Finding a crystal with a given maximum zone-centre phonon frequency without LO shift among crystals of two elements

Of 9 crystals of two elements, which reaches a maximum zone-centre phonon frequency without LO shift of 223 cm⁻¹ (tolerance 10 cm⁻¹)? Each candidate is calculated in turn with r2SCAN+D3(BJ) in GPAW. Candidates and their mean nearest-neighbour distance from prior calculations:

```
candidate    structure  mean nearest-neighbour distance (Å)
AlAs       zinc blende                                2.450
HfTe2        CdI2 type                                2.878
ZnS        zinc blende                                2.317
Bi2S3             R-3m                                2.774
SiTe2             Ibam                                2.521
AlSe              C2/m                                2.453
GaSe             P-6m2                                2.445
InAs          wurtzite                                2.626
GeC           P6_3/mmc                                1.859
```

Guide for the search: in crystals of two elements, earlier results pair a larger mean nearest-neighbour distance mostly with a lower maximum zone-centre phonon frequency without LO shift.

1. Starting with AlAs, the maximum zone-centre phonon frequency without LO shift comes out as 363 cm⁻¹.
2. Since the value is above the target, InAs follows, with its larger mean nearest-neighbour distance of 2.626 Å. It gives 217 cm⁻¹.

That matches the target within tolerance. The search ends with this crystal.